### Worked example: choosing among crystals of space group I4_1/amd by density

The task is to pick from 12 crystals of space group I4_1/amd the one whose density comes within 0.5 g/cm³ of 7.0 g/cm³. Calculations with PBE in the unnamed code are run for one candidate at a time.

Each candidate is listed below together with its mean atomic mass, which is known beforehand.

| candidate | mean atomic mass (u) |
|---|---|
| La2O | 97.94 |
| AlH3 | 7.50 |
| Hf | 178.49 |
| Ir2O | 133.48 |
| Te | 127.60 |
| I | 126.90 |
| Na | 22.99 |
| TaSi2 | 79.04 |
| Cl | 35.45 |
| BeRh2 | 71.61 |
| Gd2O | 110.17 |
| Ba2Sr | 120.76 |

The search is guided by a trend seen in earlier results for crystals of space group I4_1/amd. In these, the ones with a higher mean atomic mass mostly have a higher density as well.

1. We start with Ba2Sr, for which the calculation gives 3.2 g/cm³.
2. We are below the target and therefore move to a higher mean atomic mass. For Hf, at 178.49 u, we find 12.7 g/cm³.
3. Joining the last two results by a straight line, we expect the target near a mean atomic mass of 143.85 u. The closest remaining candidate is Ir2O, at 133.48 u, which yields 16.8 g/cm³.
4. With Ir2O the value moved the wrong way, which shows that the mean atomic mass is not the only thing that matters. We carry on. We are above the target and therefore move to a lower mean atomic mass. For I, at 126.90 u, we find 4.8 g/cm³.
5. This is too low, so we turn to a crystal with a higher mean atomic mass: Te, whose mean atomic mass is 127.60 u. It gives 6.8 g/cm³.

The result meets the condition, so this is the crystal sought, found after five runs.